At which pressure does the lattice parameter c of Co3MoSi3Ge (R3) reach 8.051 Å, within 0.003 Å? LDA calculations in CP2K answer this. Only 0, 2, 4 and 6 GPa are available as settings for the runs.

We start at 0 GPa and obtain 8.072 Å. We know that pressure usually shortens the lattice parameters. With the current value too high, this points to 2 GPa, which yields 8.050 Å. This matches the target 8.051 Å within the tolerance, so no further run is needed. The search uses two runs. An interpolation between the runs gives about 1.91 GPa for exactly 8.051 Å.